Target: an electron affinity of 3.508 eV, within 0.100 eV, among 12 films with (001) faces that contain oxygen. Each candidate is calculated in turn using PBE in Quantum ESPRESSO 7.5. The crystal structures had been relaxed beforehand with PBEsol. Earlier calculations supply the band gap for the candidates, tabulated here.

| candidate | crystal structure | film | band gap (eV) |
|---|---|---|---|
| Sn3Se2O4(001) | – | 8 Å, Se at the surface | 0.67 |
| TaNO(001) | P2_1/c | 10.2 Å | 1.85 |
| HfGeO4(001) | P2/c | 9.9 Å | 2.64 |
| MgZnO2(001) | – | 8 Å, Zn at the surface | 1.42 |
| ZrO2(001) | rutile | 4.8 Å | 2.56 |
| ZnO(001) | rock salt | 17.1 Å | 0.88 |
| SnO2(001) | – | 8 Å, O at the surface | 0.76 |
| Ta2ZnO6(001) | C2 | 17.5 Å | 3.91 |
| TaAlO4(001) | C2/m | 12.3 Å | 3.93 |
| ZrSiO4(001) | – | 8 Å, O at the surface | 4.17 |
| NaClO3(001) | P2_1/m | 18.7 Å | 5.07 |
| TiGeO4(001) | P-42_1m | 17.6 Å | 1.57 |

For films with (001) faces that contain oxygen, earlier data link a larger band gap to a smaller electron affinity in most cases, and this steers the selection. Starting with ZrSiO4(001), the calculated electron affinity is 3.210 eV. That is too low. The next candidate has a smaller band gap: Ta2ZnO6(001) (3.91 eV), which gives 2.086 eV. Ta2ZnO6(001) runs against the expected trend and moves away from the target. Other factors besides the band gap play a part. The search continues. As the value is below the target, ZrO2(001) is chosen next for its smaller band gap of 2.56 eV. It yields 2.097 eV. Below target. Next is ZnO(001), whose band gap is smaller, at 0.88 eV. It returns 4.209 eV. A linear estimate from the last two results places the target near a band gap of 1.44 eV. The closest remaining candidate is MgZnO2(001), at 1.42 eV, which gives 3.509 eV. This crystal is the one sought, and the search ends.